Selection by net spin moment per atom among crystals of space group Fm-3m that contain fluorine

This section searches 9 crystals of space group Fm-3m that contain fluorine for one whose net spin moment per atom is 0.10 μB, within 0.01 μB. Each candidate is calculated separately with PBE in the unnamed plane-wave code. Earlier calculations give the following values of volume per atom for the candidates.

```
candidate,volume per atom (Å³)
Cs3FeF6,22.334
Cs3CeF6,27.355
ZrMnF6,17.926
ZrCoF6,16.802
ZrNiF6,16.466
Cs2HgMoF6,25.159
Cs2CdMoF6,25.006
Cs2ZnMoF6,23.951
Cs3CoF6,22.003
```

For crystals of space group Fm-3m that contain fluorine, a larger volume per atom has in earlier results usually been accompanied by a smaller net spin moment per atom. The next candidate was selected accordingly.

The first calculation, for Cs2CdMoF6, yields a net spin moment per atom of 0.20 μB. Since the result is too high, Cs3CeF6 is chosen next for its larger volume per atom of 27.355 Å³. Its calculated value is 0.10 μB. Its value lies within the tolerance, and it is thus the crystal sought.